The task: find the share of B replaced by Ga that gives InBSb2 (P3m1) a density of 5.63 g/cm³, within 0.02 g/cm³. We calculate with r2SCAN in VASP. The runs exist for 0, 25, 50, 75 and 100 %, and for no other settings.

The search starts at 25 %, with a result of 5.78 g/cm³. Too high. To find the direction we need a second point. At 0 % the result is 5.88 g/cm³.

The step makes things worse. We reverse and try 50 %. This gives 5.70 g/cm³. We draw a straight line through the last two results. It hits the target near 69 %. We run at 75 %, the closest setting, and get 5.63 g/cm³. This lies within the tolerance of the target, so the search ends.